There are 10 crystals of three elements to choose from. The target is a formation energy of -0.421 eV/atom, with a tolerance of 0.100 eV/atom. The candidates are calculated one after another with RPBE in SIESTA 5.4.2. The mean atomic mass is already known for every candidate. It is listed in the table below.

| candidate | structure | mean atomic mass (u) |
|---|---|---|
| Mg3ZnO4 | P4/mmm | 25.29 |
| Cd3CS | Pmmm | 76.26 |
| GeSn6Pb9 | R3m | 165.61 |
| InAlSb2 | Pmm2 | 96.33 |
| Hf2Ti3O10 | R-3m | 44.04 |
| KBiF4 | Cmmm | 54.01 |
| B2PN | P3m1 | 16.65 |
| Zr4Cu3Ir | P4/mmm | 93.47 |
| Sc6BiSb | P-6m2 | 75.06 |
| TaCo2Rh | P4/mmm | 100.43 |

We use a trend to guide the search. For crystals of three elements, earlier results link a higher mean atomic mass to a higher formation energy in most cases. The first candidate is InAlSb2. Its formation energy comes out as 0.090 eV/atom. The last result is above the target. So I looked for a lower mean atomic mass. Cd3CS has a mean atomic mass of 76.26 u and gives 0.440 eV/atom. For Cd3CS, the value went further from the target. This does not fit the rule of thumb. The mean atomic mass alone does not decide the result. I continued the search. Since the value is too high, the search moves to a lower mean atomic mass. The next candidate is Hf2Ti3O10, with 44.04 u. It gives -2.877 eV/atom. A straight line through the last two results puts the target at a mean atomic mass of about 67.90 u. Of the remaining candidates, Sc6BiSb comes nearest, with 75.06 u. It gives -0.389 eV/atom. The target of -0.421 eV/atom is met within the tolerance. The search over crystals took four runs.